# A search for a given maximum zone-centre phonon frequency without LO shift among crystals of space group P3m1

In this exercise, the maximum zone-centre phonon frequency without LO shift of 13 crystals of space group P3m1 is calculated one at a time with PBEsol in VASP 6.6.1 until one comes within 10.00 cm⁻¹ of 117.53 cm⁻¹.

Earlier calculations give the mean nearest-neighbour distance of each candidate, listed in the table below.

```
candidate   mean nearest-neighbour distance (Å)
ScAlAs2                                   2.500
NaLi5Bi2                                  2.816
Mg3Te2S                                   2.611
Pb2TeSe                                   3.006
MgSiP2                                    2.273
Ga2AsN                                    2.090
BaInAuAs2                                 2.771
MgZnSbI                                   2.678
AlAs2P2N                                  2.255
Al6Sb2AsP3                                2.434
AlIn5As3N3                                2.294
Al3P2N                                    2.131
CaHfS3                                    2.591
```

In earlier results for crystals of space group P3m1, crystals with a larger mean nearest-neighbour distance mostly show a lower maximum zone-centre phonon frequency without LO shift. That is the rule used here to select candidates. As a first candidate, NaLi5Bi2 gives 367.62 cm⁻¹. Too high. A larger mean nearest-neighbour distance is needed, so Pb2TeSe (3.006 Å) is next, giving 121.05 cm⁻¹. Here the search ends, since this is the crystal we wanted.